# Target ionisation energy: a search through films that contain selenium

The question is which of 9 films that contain selenium has an ionisation energy of 6.89 eV, within 0.03 eV. The ionisation energy is calculated with HSE06@PBE in GPAW, one candidate at a time. Before these calculations, all structures were relaxed with r2SCAN. Known values of the band gap from earlier calculations are listed for all candidates.

| candidate | crystal structure | film | band gap (eV) |
|---|---|---|---|
| Pb2SeS(110) | P4/mmm | 9.0 Å | 1.25 |
| Cd2TeSe(100) | Pmn2_1 | 6.7 Å | 2.17 |
| CdSe(110) | zinc blende | 6.6 Å | 2.23 |
| MgSe(110) | zinc blende | 8.4 Å | 3.72 |
| Zn3SeS2(11-20) | P3m1 | 3.9 Å | 3.83 |
| Cd2HgSeS2(010) | Cm | 4.1 Å | 2.59 |
| BiSeI(010) | Pnma | 4.2 Å | 2.85 |
| MgHgSe2(11-20) | R3m | 8.6 Å | 2.17 |
| ZnSe(10-10) | P6_3mc | 3.5 Å | 3.17 |

For films that contain selenium, earlier results link the band gap to the ionisation energy. A larger band gap mostly means a higher ionisation energy. Candidates are chosen accordingly.

Run 1: Cd2TeSe(100). Result: 5.93 eV.

The last result is too low. A crystal with a larger band gap is next. This is MgSe(110), with a band gap of 3.72 eV. It gives 6.87 eV.

This is the crystal looked for. The search concludes.